Using SevenNet with SevenNet-0, we calculate the transverse speed of sound of 12 crystals of space group R3m, one at a time, until one reaches 3.089 km/s within 0.100 km/s.

Each candidate's mean atomic mass is already available, as shown below.

| candidate | mean atomic mass (u) |
|---|---|
| AlB4N5 | 14 |
| TaNbC | 95 |
| GaBP2 | 36 |
| Zn3CdHgS5 | 67 |
| ZrTaSiC | 78 |
| Ge9Sn | 77 |
| GaB4AsP4 | 31 |
| Al2AsP | 40 |
| Al2Ga5As6P | 63 |
| ScAlO3 | 24 |
| PrYO2F2 | 50 |
| Ti2FeCoSb2 | 76 |

Among crystals of space group R3m, a higher mean atomic mass has mostly gone with a lower transverse speed of sound in earlier results. We use this to pick candidates.

Zn3CdHgS5 comes first, and its transverse speed of sound is 2.054 km/s. The result is below the target. Next is PrYO2F2, with a lower mean atomic mass of 50 u, giving 3.082 km/s. The search ends here, since this crystal is the one that matches 3.089 km/s.